Finding the share of Sn replaced by Pb that gives LaSnO (P4/nmm) a chosen lattice parameter c

Which share of Sn replaced by Pb gives LaSnO (P4/nmm) a lattice parameter c of 8.42 Å, within 0.01 Å? To find out, we calculate the lattice parameter c with SevenNet-0 in SevenNet 0.13.0 at several settings. The choice is restricted to 0, 25, 50, 75 and 100 %, since these are the only settings at which a run can be made.

The search opens with a run at 50 %, which gives 8.44 Å.

Too high, then. One point says nothing about direction, so we add a run at 25 % and obtain 8.38 Å. No available setting meets the tolerance. The neighbours 25 % and 50 % bracket 8.42 Å, yet both miss it by too much. The best we can offer is 50 %, which gives 8.44 Å. Interpolating linearly between them puts the target at roughly 42 %.